**The mean nearest-neighbour distance of crystals that contain strontium: a targeted search**

Aim of this experiment: find, among 11 crystals that contain strontium, one with a mean nearest-neighbour distance of 2.5733 Å (tolerance 0.0400 Å). Method: r2SCAN in GPAW 26.7.0, one candidate after the other.

For every candidate, the mean atomic mass is known beforehand. It is given in the following table.

\begin{tabular}{lrr}
\hline
candidate & structure & mean atomic mass (u) \\
\hline
NaSr2SiI & P4mm & 70.6 \\
SrGa2 & P6/mmm & 75.7 \\
SrZrTiPbO6 & Pmm2 & 53.0 \\
SrCaTa2O6 & Imm2 & 58.6 \\
SrCa3Zn2As4 & Amm2 & 63.8 \\
SrLi4CS & P-6m2 & 22.8 \\
SrCaRu2O6 & I-42m & 42.6 \\
Sr3P4 & Fdd2 & 55.3 \\
SrMgTeSe & R3m & 79.6 \\
Sr2YSbO6 & Fm-3m & 48.2 \\
Sr3Ca & Cu3Au type & 75.7 \\
\hline
\end{tabular}

Earlier results for crystals that contain strontium show that those with a higher mean atomic mass mostly have a larger mean nearest-neighbour distance. This guides the choice of the next candidate.

The first candidate is NaSr2SiI. Its mean nearest-neighbour distance comes out as 3.0499 Å.

The value exceeds the target. A candidate with a lower mean atomic mass is SrCaTa2O6 (58.6 u), and its result is 2.1175 Å.

A straight line through the last two results puts the target at a mean atomic mass of about 64.5 u. Of the remaining candidates, SrCa3Zn2As4 (63.8 u) comes nearest. It gives 2.5570 Å.

This crystal is therefore the one we were looking for, and the search ends after three runs.